BP (zinc blende): setting the maximum zone-centre phonon frequency without LO shift with the shear strain between [110] and [001]

The question here is at which shear strain between [110] and [001] the maximum zone-centre phonon frequency without LO shift of BP (zinc blende) reaches 841.11 cm⁻¹, within 1.00 cm⁻¹. We answer it with AM05 calculations in SIESTA. The available settings are limited to 0, +1.5, +3 and +4.5 %.

At 0 %, the first calculation yields 829.37 cm⁻¹.

The first run already used a setting at one end of the range, and its result came out too low. That leaves only the settings on one side, so the next run uses +1.5 %, which gives 835.13 cm⁻¹.

A linear estimate from the last two runs points to about +3.1 %. The nearest setting we can use is +3 %, and it gives 841.62 cm⁻¹.

The result falls within the tolerance, so the search is finished after three runs.